The question is which of 10 crystals that contain phosphorus has a minimum direct gap of 4.63 eV, within 0.10 eV. I calculate the minimum direct gap for one candidate at a time with HISS in the unnamed code. For the structures, I used those obtained earlier by relaxation with HSE06.

The mean atomic mass is already known for each candidate:

```json
[
  {"candidate": "In4AsP3", "structure": "P3m1", "mean atomic mass (u)": 78.39},
  {"candidate": "Al2Ga3SbP4", "structure": "R3m", "mean atomic mass (u)": 50.88},
  {"candidate": "ZnP2", "structure": "Pna2_1", "mean atomic mass (u)": 42.44},
  {"candidate": "MgZn2P2", "structure": "P-3m1", "mean atomic mass (u)": 43.40},
  {"candidate": "Sr2ZnAsP", "structure": "Cmc2_1", "mean atomic mass (u)": 69.30},
  {"candidate": "InHgPSe", "structure": "R3m", "mean atomic mass (u)": 106.34},
  {"candidate": "Cd2SiSnP4", "structure": "I-4", "mean atomic mass (u)": 61.94},
  {"candidate": "Ca2PN3", "structure": "Cmce", "mean atomic mass (u)": 25.53},
  {"candidate": "ZnAlPS", "structure": "R3m", "mean atomic mass (u)": 38.85},
  {"candidate": "AlGa4P4N", "structure": "R3m", "mean atomic mass (u)": 44.38}
]
```

Among crystals that contain phosphorus, a higher mean atomic mass has mostly gone with a smaller minimum direct gap in earlier results. I let this guide my choice.

Run 1: ZnAlPS, with a minimum direct gap of 3.56 eV.

Since the result falls short of the target, I choose Ca2PN3, with a lower mean atomic mass of 25.53 u. It yields 4.61 eV.

The result is close enough to 4.63 eV, so this crystal is my answer.